**Target minimum direct gap for Si (diamond): a scan over thickness of a hydrogen-capped film with (001) faces**

This search looks for the thickness of a hydrogen-capped film with (001) faces that brings the minimum direct gap of Si (diamond) to 2.048 eV. A deviation of up to 0.050 eV is accepted. All runs use PBE in Quantum ESPRESSO 7.5. All calculations start from structures that PBEsol had already relaxed. Runs were possible only at the settings 5.4, 8.2, 10.9 and 13.6 Å.

The starting point is 10.9 Å. It gives 1.188 eV. The result is below the target. With only one point, the direction is unknown. A run at 5.4 Å gives 2.028 eV. The tolerance is met, and the search stops after two runs.